Among 10 crystals of space group P2_1, we look for one with a maximum zone-centre phonon frequency without LO shift of 1135 cm⁻¹, to within 20 cm⁻¹. Each candidate is calculated in turn with PET-OMat-S, using UPET. We already know the mean atomic mass of all candidates, as follows.

| candidate | mean atomic mass (u) |
|---|---|
| HfNbO4 | 56 |
| Co2GeSeS2 | 56 |
| SiGeO4 | 27 |
| AlGaInN3 | 42 |
| VMnSi2 | 41 |
| NiMoSi2 | 53 |
| VCrSi2 | 40 |
| CoReGe2 | 98 |
| PdWGe2 | 109 |
| PdRuSi2 | 66 |

For crystals of space group P2_1, earlier results suggest that where the mean atomic mass is higher, the maximum zone-centre phonon frequency without LO shift is mostly lower. That points us toward the next candidate.

For Co2GeSeS2, the first candidate, the maximum zone-centre phonon frequency without LO shift is 360 cm⁻¹. That is too low, so we turn to a crystal with a lower mean atomic mass: SiGeO4, whose mean atomic mass is 27 u. It gives 1135 cm⁻¹. With this crystal the target of 1135 cm⁻¹ is met, and the search ends after two runs.